We look for the share of In replaced by Al that brings the lattice parameter b of AgInTe2 (I-42d) to 9.06 Å within 0.01 Å, using r2SCAN in VASP. Only 0, 25, 50, 75 and 100 % are available as settings for the runs.

The first run, at 0 %, gives 9.22 Å. We start at the end of the available settings, and the value comes out too high. The remaining settings all lie on one side, so we take 25 % next and find 9.17 Å. The linear estimate from the last two runs points to about 80 %. We run at 75 %, the closest available setting, and obtain 9.06 Å. We accept this result, since it falls within the tolerance around the target 9.06 Å. The search ends after three runs.

All runs from the steps above appear below, in the order of calculation.

| share replaced (%) | b (Å) |
|---|---|
| 0 | 9.22 |
| 25 | 9.17 |
| 75 | 9.06 |